We're looking among 9 crystals of four elements for one with an effective electron mass of 1.883 mₑ, give or take 0.070 mₑ. Each candidate is calculated with PBEsol in VASP 6.6.1, one after the other. So before starting, here is the band gap of each candidate, as found in earlier calculations.

```
candidate    structure  band gap (eV)
Cu3TeS3Cl          R3m           0.75
Rb2Al2As2O7       Imm2           3.52
RbKAu2O4          Amm2           1.44
Al2In2As3P        Fmm2           0.85
Zr2HfTiO8           Cm           2.89
Mg2VBO6             R3           2.92
Cd2SiSnP4          I-4           1.16
SrCdAsF         P4/nmm           0.94
MgHfB2O6           R-3           4.93
```

We can lean on what is known for crystals of four elements. There, those with a larger band gap have mostly shown a larger effective electron mass, and this guides the choice. We start with Cu3TeS3Cl, and its effective electron mass comes out at 0.583 mₑ. Too low. We go to a larger band gap and take Zr2HfTiO8, whose band gap is 2.89 eV. That gives 0.922 mₑ. The result is below the target, so we pick a crystal with a larger band gap, namely MgHfB2O6 at 4.93 eV, and get 1.880 mₑ. Since the result is within the tolerance of the target value, this is the crystal we wanted.